Screening crystals of four elements for a target minimum direct gap

Among 14 crystals of four elements, a crystal with a minimum direct gap of 3.5 eV, within 0.1 eV, was sought. Candidates were calculated one after another with HSEsol in VASP 6.6.1. The crystal structures had been relaxed with PBEsol before these calculations were made. The mean atomic mass of each candidate was already known and is listed in the following table.

| candidate | mean atomic mass (u) |
|---|---|
| HfTi2Pb3O9 (Pmm2) | 69.3 |
| PbBiClO2 (Cmcm) | 96.7 |
| Cs4TiSnCl12 (P4/mmm) | 62.4 |
| Cs2ScAgCl6 (P4/mmm) | 63.1 |
| BaZrAl2O6 (P4/mmm) | 37.9 |
| ScAlGa2N4 (P-42m) | 33.4 |
| Si4GePbN8 (Pm) | 36.0 |
| Ba2CaB2O6 (C2/m) | 39.3 |
| AlInCu2O4 (P-3m1) | 41.6 |
| Y2AlGaO6 (P-6m2) | 37.1 |
| GaIn2Cu3O6 (P-3m1) | 48.8 |
| Al4Ga4As5P3 (Pm) | 53.4 |
| ZrCdAu6Se6 (R3) | 132.8 |
| ScGeSe2I (I-4m2) | 80.5 |

In selecting candidates, I relied on the trend found earlier for crystals of four elements: those with a higher mean atomic mass mostly showed a smaller minimum direct gap. The calculation for Y2AlGaO6, the first candidate, gave 4.9 eV. The result was too high. A candidate with a higher mean atomic mass was therefore chosen, HfTi2Pb3O9 at 69.3 u, and it gave 3.6 eV. This crystal met the target within the tolerance, which concluded the search after two runs.